We look for the biaxial strain in the (010) plane that brings the volume per atom of Si3GeO8 (P2/m) to 8.704 Å³. A deviation of 0.020 Å³ is allowed. The method is CHGNet 0.3.0, in the chgnet package. Runs are possible only at -2, -1, 0, +1 and +2 %.

At 0 %, the first run gives 8.457 Å³. The value so far is too low. We know that stretching a crystal usually gives it more volume. So the next setting is +1 %. It gives 8.575 Å³. A linear estimate from the last two runs gives about +2.1 %. The closest setting we can use is +2 %. The result is 8.697 Å³. That is close enough. The search took three runs.

Here are all the runs, in the order in which they were made.

```json
[
  {"strain (%)": 0, "volume per atom (Å³)": 8.457},
  {"strain (%)": 1, "volume per atom (Å³)": 8.575},
  {"strain (%)": 2, "volume per atom (Å³)": 8.697}
]
```